## Finding a crystal with a chosen minimum optical phonon frequency among crystals that contain antimony

The question here is which of 13 crystals that contain antimony has a minimum optical phonon frequency of 66.3 cm⁻¹, within 2.0 cm⁻¹. We calculate the minimum optical phonon frequency for one candidate at a time, using PBEsol in VASP.

From earlier calculations, the bulk modulus of each candidate is already known. The values are listed below.

```
candidate   structure  bulk modulus (GPa)
SnSb3            R-3m               43.16
Rb2Ca2SbAs       P4mm               20.50
Ga4InSb4P          Cm               53.52
Al2GaSb2P        P3m1               60.53
AlBSbN            R3m              115.26
ZnAlSbTe          R3m               51.31
K2NbSbO6        Fm-3m              179.10
Al4SbAs3         Pmm2               66.49
SrZnSbF        P4/nmm               50.64
InNi2Sb       Heusler              124.18
BaSb2O6         P-31m               93.54
In4Sb3P         P-4m2               47.00
InAg2Sb         P-6m2               76.16
```

Earlier results suggest a useful rule for crystals that contain antimony: those with a higher bulk modulus mostly have a higher minimum optical phonon frequency. The search followed this rule.

1. For K2NbSbO6, the first candidate, the calculated minimum optical phonon frequency is 142.1 cm⁻¹.
2. The result is above the target. We therefore pick InAg2Sb, whose bulk modulus is lower at 76.16 GPa, and obtain 85.1 cm⁻¹.
3. The next candidate is chosen with a straight line through the last two results, which meets the target at a bulk modulus of about 42.21 GPa. This is closest to SnSb3 (43.16 GPa), which gives 32.5 cm⁻¹.
4. A linear estimate from the last two results gives a bulk modulus of about 64.37 GPa. The closest remaining candidate is Al4SbAs3, at 66.49 GPa. It gives 65.0 cm⁻¹.

This crystal is the one the search was after. Finding it took four runs in total.